# MgBe2N2 (P-3m1): finding the share of N replaced by P that gives a target volume per atom

The question addressed by these PBEsol calculations in VASP is at which share of N replaced by P the volume per atom of MgBe2N2 (P-3m1) equals 11.89 Å³, within a tolerance of 0.40 Å³. Runs can be performed at 0, 25, 50, 75 and 100 %, and at no settings in between.

The search begins at 50 %, with a result of 10.71 Å³.

The first value lies below the target, but with only one point the direction is unclear. A second run at 25 % gives 9.46 Å³.

From the last two runs, a linear estimate puts the target at about 74 %. The closest setting available is 75 %, and there the result is 12.59 Å³.

Both neighbouring settings, 50 % and 75 %, miss the tolerance, although the target of 11.89 Å³ lies between their results. The search therefore reports 75 % as the closest, with 12.59 Å³. Interpolating linearly between the two results gives an estimate of about 66 %.